## A target uniaxial stress for ZrO2 (P4_2/nmc) and the strain along [001] under uniaxial stress that yields it

This search concerns ZrO2 (P4_2/nmc). We want its uniaxial stress to come to -8.306 GPa, within 0.700 GPa, by choosing the strain along [001] under uniaxial stress. Each setting is calculated with PET-OMat-S in UPET 0.3.1. Only a fixed set of settings is available. These are -3, -1.5, +1.5 and +3 %.

The first setting tried is +1.5 %. It yields 3.397 GPa.

The result so far is too high. We know that more stretching needs more tensile stress. So the next run uses -1.5 %. It gives -3.990 GPa.

The last two runs give a linear estimate of about -3.3 %. The nearest available setting is -3 %. There we get -8.600 GPa.

This value is close enough to the target. No further runs are needed.